The aim here is to find which of 11 crystals that contain oxygen has a minimum direct gap of 2.00 eV within 0.10 eV, calculating the minimum direct gap with PBEsol+D3 in GPAW for one candidate at a time. Before these calculations, all structures were relaxed with r2SCAN. For every candidate, the table below gives the mean atomic mass, which was known beforehand.

| candidate | structure | mean atomic mass (u) |
|---|---|---|
| RbZn2BO3F2 | R32 | 35 |
| SnO2 | I4_1/amd | 50 |
| RbZn2BBr2O3 | R32 | 48 |
| KAlSnO4 | P31c | 36 |
| Zn3CdO4 | P-4m2 | 47 |
| SnO2 | P4_2/mnm | 50 |
| Li2SiO3 | Cmc2_1 | 15 |
| Sr2MgSn2O7 | P-42_1m | 46 |
| RbSrCO3F | P-6m2 | 36 |
| CeO2 | fluorite | 57 |
| SnO2 | Fddd | 50 |

Earlier results for crystals that contain oxygen show that those with a higher mean atomic mass mostly have a smaller minimum direct gap, and this guided the choice of candidates.

The first calculation, for RbZn2BO3F2, gives a minimum direct gap of 3.90 eV. Since the result lies above the target, the next candidate has a higher mean atomic mass. It is RbZn2BBr2O3, at 48 u, and it gives 3.84 eV. To bring the value down, the search moves to a higher mean atomic mass and takes CeO2 (57 u), which gives 2.00 eV. The value is close enough to 2.00 eV to identify this crystal as the one sought, after three runs.